### Selection of a crystal by minimum direct gap from crystals that contain carbon

Which of 10 crystals that contain carbon has a minimum direct gap of 3.9 eV, within 0.2 eV? The minimum direct gap is calculated with mBJ in VASP, one candidate at a time. The crystal structures were relaxed beforehand with PBE. Known beforehand for all candidates is the mean atomic mass, given here:

```
candidate	mean atomic mass (u)
TiSi5C6 (P3m1)	21.7
Li2CO3 (C2/m)	12.3
SiC7 (P-43m)	14.0
ZrC (zinc blende)	51.6
HfSiC2 (R3m)	57.6
SiC2N4 (Cc)	15.4
MgC2 (I4/mmm)	16.1
Si2PbC3 (Imm2)	49.9
CO2 (C2/c)	14.7
ZrSi4C5 (R3m)	26.4
```

For crystals that contain carbon, earlier results link a higher mean atomic mass to a smaller minimum direct gap in most cases. Candidates are chosen with this in mind. The calculation for Si2PbC3 comes first and yields 1.3 eV. This is too low, so the next candidate has a lower mean atomic mass: ZrSi4C5, with 26.4 u. It gives 1.2 eV. With ZrSi4C5, the value moved away from the target instead of toward it. The mean atomic mass is only a rough guide. The search proceeds. Since the value is below the target, the search moves to a lower mean atomic mass. Li2CO3, at 12.3 u, yields 7.0 eV. The last two results define a straight line that reaches the target at a mean atomic mass of about 19.8 u. The next candidate, TiSi5C6 (21.7 u), gives 1.8 eV. A straight line through the two latest results gives a mean atomic mass of about 17.9 u. MgC2 comes nearest with 16.1 u, and its result is 4.0 eV. This crystal is the one sought, and the search stops after five runs.